Finding the biaxial strain in the (0001) plane that gives Sc2AlInN4 (R3m) a target minimum direct gap

This search looks for the biaxial strain in the (0001) plane that brings the minimum direct gap of Sc2AlInN4 (R3m) to 1.665 eV within 0.008 eV, using CP2K with PBE. Structure relaxation was done in an earlier step, using PBEsol. Only the following settings are available for runs: 0, +0.5, +1 and +1.5 %.

To begin, we calculate at +1.5 %. The result is 1.729 eV.

With the first run at the end of the range already too high, every remaining candidate lies on one side. The workflow picks +1 % and obtains 1.690 eV.

A linear estimate from the last two runs suggests +0.68 %. The nearest setting on offer is +0.5 %, and it gives 1.650 eV.

No available setting meets the target. Neighbouring settings +0.5 % and +1 % bracket 1.665 eV, yet both results fall outside the tolerance. Of the two, +0.5 % comes closest at 1.650 eV, and linear interpolation puts the target near +0.69 %.